# Reaching a set density of states near the Fermi level in NbMo2CN2 (P3m1) by changing the thickness of a film with (11-20) faces

Target: a density of states near the Fermi level of 0.62 states/eV per atom for NbMo2CN2 (P3m1), with a tolerance of 0.01 states/eV per atom. We vary the thickness of a film with (11-20) faces and calculate each case with PBE in the unnamed code. The settings we can actually compute are 4.4, 5.8, 7.3 and 8.8 Å, and no others.

Starting from 7.3 Å, we obtain 0.47 states/eV per atom. This is below the target, and one run is not enough to know which way to move. At 8.8 Å the result is 0.41 states/eV per atom. Wrong direction. We switch to 5.8 Å on the other side and get 0.62 states/eV per atom. That is within the tolerance, so the search stops here.

All the runs so far appear below, from first to last.

\begin{tabular}{lr}
\hline
thickness (Å) & DOS within 0.2 eV of the Fermi level (states/eV per atom) \\
\hline
7.3 & 0.47 \\
8.8 & 0.41 \\
5.8 & 0.62 \\
\hline
\end{tabular}